Which of 11 films that contain arsenic has an electron affinity of 3.628 eV, within 0.030 eV? The electron affinity is calculated with PBE+D3(BJ) in GPAW, one candidate at a time. The structures used here are PBE relaxations. Earlier calculations give the band gap of each candidate:

```
candidate           crystal structure                    film  band gap (eV)
BAs(110)                  zinc blende                  10.2 Å            0.5
In3As2P(11-20)                   P3m1                   6.5 Å            0.6
Ga3SbAsP(010)                      Cm                   8.2 Å            1.0
Al3AsN2(100)                     Imm2                   9.9 Å            1.3
Al2Ga2InAs2P3(010)                 Cm                   8.0 Å            1.3
In2AsP(110)                     I-42d                   8.6 Å            1.0
BAsO4(100)                        I-4                   4.6 Å            2.8
Ga6As5P(010)                       Cm                  18.2 Å            0.9
Al5B5As2N8(11-20)                   –  7 Å, As at the surface            1.4
AlGa2Sb2As(100)                  Imm2                   8.6 Å            0.5
Al3GaAs3P(010)                     Cm                  10.0 Å            0.9
```

For films that contain arsenic, earlier results link a larger band gap to a smaller electron affinity in most cases, which helps pick the next candidate. In2AsP(110) comes first. Its electron affinity is 4.084 eV. That is too high, so the next candidate has a larger band gap: Al5B5As2N8(11-20), at 1.4 eV. It gives 3.798 eV. The result exceeds the target, so a crystal with a larger band gap follows. BAsO4(100), with 2.8 eV, gives 3.630 eV. The result lies within the tolerance, so this is the crystal being sought.